Out of 8 crystals with the zinc-blende structure, we want the one with a maximum zone-centre phonon frequency without LO shift of 175.5 cm⁻¹, within 6.0 cm⁻¹. Calculations use vdW-DF-C09 in SIESTA and treat one candidate at a time. Previous calculations have already given the volume per atom of all candidates, summarised below.

| candidate | volume per atom (Å³) |
|---|---|
| GaSb | 29.34 |
| AlSb | 29.78 |
| GaN | 11.58 |
| GaP | 20.73 |
| AlAs | 23.27 |
| GaAs | 23.26 |
| InSb | 35.32 |
| InAs | 28.70 |

Among crystals with the zinc-blende structure, a larger volume per atom has so far mostly gone with a lower maximum zone-centre phonon frequency without LO shift. This guides the choice of the next candidate.

We start with AlSb and obtain 318.9 cm⁻¹.

That is too high, so the next candidate has a larger volume per atom: InSb, with 35.32 Å³. It gives 179.3 cm⁻¹.

We have found the crystal we were looking for, after two runs.